**A search among crystals that contain boron for a given formation energy**

One of 12 crystals that contain boron with a formation energy of −2.6046 eV/atom, within a tolerance of 0.0600 eV/atom, is sought. The candidates are calculated in turn with r2SCAN, using GPAW 26.7.0. Values of the mean nearest-neighbour distance are available from earlier calculations for all candidates and are summarised in the following table.

```
candidate          mean nearest-neighbour distance (Å)
CaSnB2O6 (R-3)                                   1.544
Ga3BP4 (P-43m)                                   2.170
Na3BSe3 (C2/c)                                   2.384
AlInB2Sb4 (P-4m2)                                2.450
W2B (I4/mcm)                                     2.382
MgB2C2 (Pnnm)                                    1.721
RuB2 (P6_3/mmc)                                  1.960
TaGe2B (P3m1)                                    2.271
GaBAs2 (R3m)                                     2.181
In2BSbAs2 (I-4m2)                                2.467
BN (zinc blende)                                 1.563
AlBPN (P3m1)                                     1.772
```

In earlier results for crystals that contain boron, the formation energy mostly rises with the mean nearest-neighbour distance, a larger mean nearest-neighbour distance going with a higher formation energy. This trend guides the selection.

A value of 0.2561 eV/atom results for AlInB2Sb4, the first candidate.

A crystal with a smaller mean nearest-neighbour distance is needed because the last value is too high. The choice falls on BN (mean nearest-neighbour distance 1.563 Å), which gives −1.3158 eV/atom.

Since the value exceeds the target, a candidate with a smaller mean nearest-neighbour distance is chosen, namely CaSnB2O6 (1.544 Å). The calculation yields −2.6297 eV/atom.

This crystal meets the target of −2.6046 eV/atom within the tolerance and is thus the one that was sought. The search required three runs.